Among 11 crystals that contain aluminium, one is sought whose Debye temperature equals 274 K within 20 K. The candidates are calculated one after the other with PET-OMat-S in UPET 0.3.1. Already known for all candidates is the mean atomic mass, listed in the table below.

| candidate | mean atomic mass (u) |
|---|---|
| Al2Ga3BiAs4 (R3m) | 77.2 |
| Ba4Y2ScAlSe10 (Cm) | 88.3 |
| AlPt4 (I4/m) | 161.5 |
| Al3Ni2Cu3 (C2/m) | 48.6 |
| Al2NiAu (P3m1) | 77.4 |
| Zn2Cr3AlS8 (R-3m) | 40.7 |
| Al2Ga2As3P (Fmm2) | 56.1 |
| TiTaAl2 (Pmmm) | 70.7 |
| ZnAl2SnN4 (Pm) | 36.8 |
| Al5GaN6 (R3) | 24.1 |
| Al4As3P (P-43m) | 45.5 |

The choice is guided by earlier results for crystals that contain aluminium: where the mean atomic mass is higher, the Debye temperature mostly takes a smaller value.

1. For TiTaAl2, the first candidate, the calculation gives 389 K.
2. To lower the result, the search moves to a higher mean atomic mass: Ba4Y2ScAlSe10, with 88.3 u, gives 193 K.
3. The last two results suggest, by a linear estimate, a mean atomic mass of about 81.0 u. Al2NiAu is closest among those left, at 77.4 u. It yields 266 K.

As this agrees with the target value of 274 K within the tolerance, this crystal is the one sought.